This entry tracks a search over strain along [001] under uniaxial stress for Sr3Zr2HfO9 (P4/mmm). The target is a mean nearest-neighbour distance of 2.227 Å within 0.001 Å, and each run uses PBEsol in VASP 6.6.1. Of all possible settings, only -1, 0, +1 and +2 % can be used in a run.

Run 1, at -1 %, comes out at 2.219 Å.

With the value too low and the fact that stretching a crystal usually moves its atoms apart, 0 % is the next setting to run. It yields 2.227 Å. This meets the tolerance. Search finished.